Goal: an effective hole mass of 0.66 mₑ, within 0.03 mₑ, among 8 crystals that contain nitrogen. Candidates are run singly with mBJ in VASP. Before the calculations, each structure was relaxed with r2SCAN.

Earlier calculations give the minimum direct gap for each candidate:

| candidate | minimum direct gap (eV) |
|---|---|
| Sc3Al2InN6 (Pmm2) | 2.0 |
| ScAl3In4N8 (Pm) | 2.0 |
| Al2GaB3N6 (P3m1) | 4.6 |
| Sc3Al2GaN6 (Pmm2) | 1.9 |
| Mg3Zn3Al4N8 (C2) | 3.3 |
| Mg3CdSi2Ge2N8 (P1) | 3.9 |
| TaAgN2 (R-3m) | 1.7 |
| LuHfNO2 (Pmma) | 2.7 |

For crystals that contain nitrogen, earlier results link a larger minimum direct gap to a larger effective hole mass in most cases. This trend guides which candidate comes next.

Starting with Sc3Al2GaN6, the calculated effective hole mass is 0.51 mₑ.

To raise the value, LuHfNO2 (minimum direct gap 2.7 eV, so larger) is tried: 0.64 mₑ.

With this result inside the tolerance, this crystal is the answer. The search ends.